## The pressure at which MgGe2SnO4 (I4mm) reaches a target volume per atom

We sought the pressure at which the volume per atom of MgGe2SnO4 (I4mm) reaches 15.072 Å³, within 0.030 Å³, using rev-vdW-DF2 calculations in VASP 6.6.1. Only the settings 0, 0.5, 1, 1.5 and 2 GPa can be computed.

A first calculation at 0 GPa yielded 15.493 Å³. So far the result is too high. It is known that pressure lowers the volume per atom. The search therefore moves to 1 GPa. There the value is 15.188 Å³. Drawing a straight line through the last two results gives about 1.38 GPa for the target. The closest setting available, 1.5 GPa, gave 15.053 Å³. This meets the tolerance. In total, the search required three runs.